This section seeks the share of Ca replaced by Mg that brings the lattice parameter a of CaS (rock salt) to 5.308 Å within 0.020 Å, using a series of PET-OMAD-S calculations in UPET. The set of settings at which calculations were possible is limited to 0, 25, 50, 75 and 100 %.

The search begins at 0 %, where the value obtained is 5.633 Å. A value that is too high at an extreme setting leaves only one direction open. Accordingly, 25 % was examined next, and it gave 5.538 Å. A straight line through the preceding two runs meets the target at approximately 86 %. Since 75 % is the nearest setting available, the calculation is made there, giving 5.316 Å. The result is therefore within the tolerance, and the search concludes.